The question was what biaxial strain in the (0001) plane brings the mean nearest-neighbour distance of GaInAs2 (R3m) to 2.5344 Å, give or take 0.0020 Å. I searched for the answer with PBE in CP2K. Of all the settings, only -2, -1, 0, +1 and +2 % are open to me for runs.

My first run, at 0 %, gave 2.5429 Å.

The value so far was too high. Since stretching a crystal usually moves its atoms apart, I knew which side to go to, and the next run at -2 % gave 2.5254 Å.

A linear estimate from the two latest runs gives about -1.0 %. The nearest available setting is -1 %, and there the result was 2.5342 Å.

Close enough to the target, so I stopped here.